Here the task is to pick, out of 11 films that contain silicon, one whose ionisation energy is 4.837 eV, within 0.100 eV. Each candidate is run separately with PBE in VASP.

From earlier calculations, the band gap of each candidate is already known:

| candidate | crystal structure | film | band gap (eV) |
|---|---|---|---|
| TiSiO4(010) | Cmmm | 9.5 Å | 0.6 |
| Al8SiGeC4(11-20) | – | 7 Å, Ge at the surface | 0.3 |
| ZnAg2SiSe4(100) | I-4 | 15.0 Å | 1.1 |
| Si4Ge(100) | C2/m | 11.3 Å, H-capped | 1.1 |
| TaSi2BiO8(100) | I-4m2 | 3.4 Å | 1.7 |
| Si4GeSn(010) | Imm2 | 4.0 Å, H-capped | 1.5 |
| MgSiO3(100) | C2/m | 5.2 Å | 2.8 |
| SiGe2Sn(11-20) | R3m | 4.2 Å, H-capped | 1.8 |
| Si2Ge3Sn(010) | Imm2 | 12.3 Å, H-capped | 0.6 |
| TiSiC2(11-20) | P6_3mc | 6.5 Å | 0.8 |
| SiCO4(010) | Cc | 3.9 Å | 6.0 |

The choice is guided by a trend seen in earlier results for films that contain silicon: a larger band gap mostly goes with a higher ionisation energy.

Starting with MgSiO3(100), the result is 6.360 eV.

That is too high, so a crystal with a smaller band gap comes next: Si4Ge(100), whose band gap is 1.1 eV. It gives 4.799 eV.

Close enough: this is the crystal that was wanted.